At which strain along [001] under uniaxial stress does the transverse strain of MnAlNi2 (Heusler) come to 1.4 %? The answer is found by calculations with PBEsol in VASP. A deviation of up to 0.1 % is accepted. Calculations are restricted to the settings -3, -1.5, +1.5 and +3 %.

At +1.5 %, the first run gives −0.7 %. The current value is too low. It is known that a crystal that is stretched in one direction usually shrinks across it. The search therefore moves to −3 %, which gives 1.4 %. The result is close enough to the target. The search finishes after two runs.